Tuning the lattice parameter c of Zn4TeS3 (Cm) by pressure

Runs with Stillinger-Weber in LAMMPS are used to find the pressure at which Zn4TeS3 (Cm) reaches a lattice parameter c of 6.841 Å. A deviation of up to 0.010 Å is accepted. The runs are limited to 0, 2, 4, 6 and 8 GPa.

A run at 0 GPa comes first. It gives 6.868 Å. So far the result is too high. Since pressure usually shortens the lattice parameters, the next run uses 4 GPa. The result is 6.754 Å. The target lies between the results at 0 GPa and 4 GPa. The next run is at 2 GPa, between the two. It gives 6.812 Å. Neither 0 GPa nor 2 GPa gives a result within the tolerance. Their results lie on either side of 6.841 Å. Of the two, 0 GPa comes closer, with 6.868 Å. A straight line through both results meets the target at about 1.0 GPa.